There are 10 crystals that contain sulfur to choose from. We look for one with a maximum zone-centre phonon frequency without LO shift of 445.4 cm⁻¹, within 10.0 cm⁻¹, calculating one candidate at a time with PBE+D3(BJ) in the unnamed plane-wave code.

For each candidate, the bulk modulus is already known from previous calculations. The table below shows these values.

```
candidate,structure,bulk modulus (GPa)
ScInCS,P3m1,62.1
Sb2Te2S,R3m,41.5
HfPtSe2S2,P2/m,38.0
Mo4Te3Se3S2,P3m1,54.3
TaSn2SeS5,Cm,35.1
LuBiS2O,P4/nmm,73.0
TiPtSe2S2,Pm,46.2
SnS2,CdI2 type,35.4
In8TeSe6S,R3m,25.6
TaMoS4,P-6m2,60.3
```

For crystals that contain sulfur, previous results link the two properties. A higher bulk modulus usually comes with a higher maximum zone-centre phonon frequency without LO shift. This guides the choice. A first calculation for TiPtSe2S2 gives a maximum zone-centre phonon frequency without LO shift of 373.1 cm⁻¹. The next candidate, Mo4Te3Se3S2, has a higher bulk modulus of 54.3 GPa, since the last result was too low. It gives 416.5 cm⁻¹. The last two results define a straight line. It reaches the target at a bulk modulus of roughly 59.7 GPa, so TaMoS4, at 60.3 GPa, is next. Its value is 447.1 cm⁻¹. This value is close enough to the target of 445.4 cm⁻¹. The search among the crystals ends here.